For Ba3Ti2SnO9 (P4/mmm), the mean nearest-neighbour distance depends on the biaxial strain in the (100) plane. The search seeks a mean nearest-neighbour distance of 2.202 Å, within 0.001 Å. The calculations use SevenNet with SevenNet-l3i5. Calculations are available only at 0, +0.8, +1.6 and +2.4 %.

A first calculation at 0 % yields 2.187 Å.

The result so far was too low. Since stretching a crystal usually moves its atoms apart, the next run used +1.6 %. It gave 2.198 Å.

The last two runs define a straight line. It meets the target at about +2.18 %. The next run is at +2.4 %, the nearest setting. The result is 2.203 Å.

This is within the tolerance, and the search ended.